### Finding a target formation energy among crystals that contain ruthenium

Which of 12 crystals that contain ruthenium has a formation energy of -1.4377 eV/atom, within 0.0700 eV/atom? The formation energy is calculated with PBEsol in GPAW, one candidate at a time.

The table below gives the mean nearest-neighbour distance of every candidate. These values come from earlier calculations.

```
candidate            mean nearest-neighbour distance (Å)
TaRuO4 (Pmmm)                                      1.981
FeRuBi2O6 (R3)                                     2.072
ZrRu6Si6 (P6/mmm)                                  2.439
AlRuBi2O6 (R-3m)                                   2.003
IrRu3Ge4 (R3)                                      2.447
NiRu2Si2Ge (P4/mmm)                                2.500
YRhRu2Si2 (Cmmm)                                   2.523
Hf2NiRu (P4/mmm)                                   2.747
RuMoCN (P-6m2)                                     2.130
NiRu3 (Pmm2)                                       2.570
PtRu3 (Pmm2)                                       2.651
AgIrRuMo (P3m1)                                    2.665
```

The choice follows a trend seen in earlier results for crystals that contain ruthenium. Those with a larger mean nearest-neighbour distance mostly have a higher formation energy.

First comes FeRuBi2O6. Its result is -1.1061 eV/atom. The value exceeds the target. A smaller mean nearest-neighbour distance is called for. TaRuO4 has 1.981 Å and gives -1.9136 eV/atom. A straight line through the last two results puts the target at a mean nearest-neighbour distance of about 2.035 Å. Of the crystals left, AlRuBi2O6 comes nearest, with 2.003 Å. It gives -1.4786 eV/atom. This is the crystal that was sought.